### Which of the crystals with the antifluorite structure meets the lattice thermal conductivity at 300 K target

Among 9 crystals with the antifluorite structure, one with a lattice thermal conductivity at 300 K of 14 W/(m K), within 1 W/(m K), is sought. Each candidate gets its own PET-MAD-S 1.6 calculation in UPET.

The table gives the mean atomic mass of each candidate, known in advance.

```
candidate  mean atomic mass (u)
Li2S                       15.3
Ca2Si                      36.1
Li2Se                      31.0
Na2S                       26.0
Mg2Si                      25.6
Rb2Te                      99.5
Na2Te                      57.9
Li2O                       10.0
K2S                        36.8
```

In crystals with the antifluorite structure, mean atomic mass is a useful guide, since earlier results mostly pair a higher mean atomic mass with a lower lattice thermal conductivity at 300 K.

Starting with K2S: 4 W/(m K). That is below the target, so the next candidate should have a lower mean atomic mass: Li2O, whose mean atomic mass is 10.0 u. It gives 27 W/(m K). Linear estimate from the last two results: a mean atomic mass of about 25.1 u. Next is Mg2Si (25.6 u), the closest left, with 11 W/(m K). To raise the result, the next crystal has a lower mean atomic mass: Li2S, at 15.3 u. Its calculation gives 14 W/(m K). Close enough to 14 W/(m K), so this crystal is the one looked for.